# Finding a target maximum zone-centre phonon frequency without LO shift among crystals of four elements

The task: among 12 crystals of four elements, find a crystal with a maximum zone-centre phonon frequency without LO shift of 786.75 cm⁻¹, within 20.00 cm⁻¹. MACE 0.3.16 with MACE-MPA-0+D3(BJ) calculates one candidate after another.

The following table collects the bulk modulus of the candidates, as earlier calculations give it.

| candidate | bulk modulus (GPa) |
|---|---|
| Be3Cd3Se5S (P3m1) | 64.2 |
| AlGaIn3N5 (R3m) | 127.3 |
| Zn4Cd4Te7S (Cm) | 44.9 |
| In4SbAs2P (P3m1) | 55.6 |
| ScGa2InO6 (P-3m1) | 173.1 |
| Mg2Ga2Te2S3 (P-3m1) | 39.2 |
| Y2ScInN4 (P2/m) | 173.8 |
| SiGe2SnO8 (Pmmm) | 219.3 |
| SiGe3Sn2N8 (C2) | 176.8 |
| Mg2ScGa3O8 (Cm) | 161.5 |
| ZrTiPb2O6 (Cm) | 110.5 |
| BaSrSeO (P4/mmm) | 48.2 |

Earlier results for crystals of four elements show that those with a higher bulk modulus mostly have a higher maximum zone-centre phonon frequency without LO shift, and this guides the choice of the next candidate.

Starting with Y2ScInN4, we find a maximum zone-centre phonon frequency without LO shift of 572.98 cm⁻¹.

Too low, so we pick a crystal with a higher bulk modulus, namely SiGe2SnO8 at 219.3 GPa. It yields 851.55 cm⁻¹.

Since the value is too high, we choose SiGe3Sn2N8, with a lower bulk modulus of 176.8 GPa. The calculation gives 792.35 cm⁻¹.

With this result, the search has found the crystal it needs.